## Shear modulus of crystals that contain aluminium: search for a target value

Which of 12 crystals that contain aluminium has a shear modulus of 42 GPa, within 4 GPa? The shear modulus is calculated with LDA in VASP 6.6.1, one candidate at a time. Below is the volume per atom of each candidate, taken from earlier calculations.

```
candidate              volume per atom (Å³)
ScAl2GaO6 (R3)                        9.347
TiAlCu (half-Heusler)                15.402
Al2AuPd (Heusler)                    14.611
Al5SbAs3P (R3m)                      23.168
Al3InSb4 (P-4m2)                     29.929
Sc2AlInN4 (P2/m)                     10.631
AlOs2Mo (Heusler)                    14.028
AlCuRh2 (P4/mmm)                     12.539
NaAlSeS (R3m)                        24.459
Al2Co (Cmmm)                         12.235
AlInO3 (C2/m)                        10.623
NbAlO4 (Cmmm)                        10.087
```

Among crystals that contain aluminium, a larger volume per atom has mostly gone with a lower shear modulus in earlier results. The search uses this to pick the next candidate. For AlCuRh2, the first candidate, the shear modulus comes out as 92 GPa. Too high, so the search moves to a larger volume per atom. NaAlSeS, with 24.459 Å³, gives 7 GPa. Too low, so the search moves to a smaller volume per atom. TiAlCu, with 15.402 Å³, gives 65 GPa. The result exceeds the target. Al5SbAs3P, whose volume per atom is larger at 23.168 Å³, follows and gives 39 GPa. This is the crystal sought. The search took four runs.